The aim is to find the thickness of a film with (100) faces at which CoCu (C2/m) has a mean nearest-neighbour distance of 2.374 Å, within 0.001 Å. The runs were made with PBEsol in VASP. For this question the available settings are 4, 8.1, 12.1 and 16.2 Å. No other values can be computed.

At 16.2 Å, the first run yields 2.400 Å. The search began at the edge of the available settings, where the result came out too high. This leaves one direction open, and the run with 8.1 Å gives 2.394 Å.

That step was in the right direction but too small, and the next run is at 4 Å. It yields 2.374 Å. This meets the target of 2.374 Å within the tolerance, and no further runs are needed.